The aim is to find, among 8 crystals of space group Pmm2 that contain oxygen, a crystal whose volume per atom is 16.666 Å³ within 0.100 Å³. We use PBEsol in the unnamed plane-wave code and calculate one candidate at a time.

The known mean atomic mass of each candidate is given in the following table.

| candidate | mean atomic mass (u) |
|---|---|
| Ba2VFeO6 | 47.7 |
| SrTaNO2 | 62.9 |
| Cr3MoO12 | 27.7 |
| Sr2ZrTiO6 | 41.0 |
| TaPb2BiO6 | 90.0 |
| LaTaSn2O6 | 65.3 |
| BaSrZrTiO6 | 46.0 |
| BaSrHfPbO6 | 70.7 |

The choice is guided by a trend seen in earlier results for crystals of space group Pmm2 that contain oxygen: a higher mean atomic mass mostly means a larger volume per atom. First we calculate Cr3MoO12 and obtain 13.717 Å³. Too low, so we pick a higher mean atomic mass. For SrTaNO2, with 62.9 u, we get 13.054 Å³. With SrTaNO2, we moved away from the target, which the rule of thumb did not predict. The mean atomic mass alone does not decide the outcome. The search continues. We need a higher value, so we choose TaPb2BiO6 with its higher mean atomic mass of 90.0 u. It gives 16.700 Å³. This crystal meets the target of 16.666 Å³, so the search stops after three runs.